### A crystal with a given effective hole mass among crystals of three elements

We search 8 crystals of three elements for an effective hole mass of 1.053 mₑ, allowing 0.070 mₑ. One candidate at a time is calculated with rev-vdW-DF2 in VASP. The structures used here come from an earlier relaxation with PBE.

Table: minimum direct gap for each candidate, taken from earlier calculations.

| candidate | structure | minimum direct gap (eV) |
|---|---|---|
| YAlN2 | C2/m | 2.01 |
| Cs4TlF5 | C2/m | 4.57 |
| MgGeO3 | C2/c | 2.52 |
| Al5As4P | R3m | 1.85 |
| Zr3HfS8 | I-42m | 1.14 |
| Al5GaN6 | Cm | 3.60 |
| ZnSiN2 | R-3m | 2.64 |
| Zr3GeO8 | P2/m | 2.25 |

Earlier results for crystals of three elements show that those with a larger minimum direct gap mostly have a larger effective hole mass. This guides the choice of the next candidate.

For the first candidate, MgGeO3, the result is 2.117 mₑ. The result is too high. With a smaller minimum direct gap of 2.01 eV, YAlN2 is next and gives 1.062 mₑ. Its value matches the target of 1.053 mₑ within the tolerance, so this is the crystal we were looking for.